We seek, among 9 crystals that contain cadmium, a crystal with a minimum direct gap of 4.6 eV. A deviation of 0.1 eV is accepted. Each candidate is calculated separately with HSE06, using VASP 6.6.1. The structures used here come from an earlier relaxation with PBE.

Each candidate is listed with its mean atomic mass, which is known beforehand.

```
candidate           mean atomic mass (u)
VCdAgO4 (Pnma)                     47.89
CdTiO3 (R-3)                       41.65
ZnCdSn2O4 (Amm2)                   59.90
Zn4CdS5 (I-4m2)                    53.42
Zn4CdTe5 (I-4m2)                  101.19
CdHg2Te2Se (I-4m2)                141.29
CdSe (zinc blende)                 95.69
Cd5Te3Se2 (Cm)                    110.28
CdSe (P6_3/mmc)                    95.69
```

Among crystals that contain cadmium, a higher mean atomic mass mostly goes with a smaller minimum direct gap. We use this to guide the search.

We begin with ZnCdSn2O4. The result is 1.6 eV.

Too low. We move to a lower mean atomic mass and select CdTiO3, with 41.65 u. There the value is 4.6 eV.

The search is complete after two runs. This is the crystal sought.